Here we search for the uniaxial strain along z that gives BeSe (zinc blende) a shortest interatomic distance of 2.198 Å, within 0.001 Å, using LDA in the unnamed plane-wave code. Only the settings -2.5, -0.5, 0 and +3 % are available for runs.

At 0 %, the first result is 2.200 Å. Because stretching a crystal usually moves its atoms apart, a value that is too high points to −0.5 %. That run gives 2.197 Å. This meets the target within the tolerance, and the search ends. Between the runs, exactly 2.198 Å would lie at about −0.333 %, by interpolation.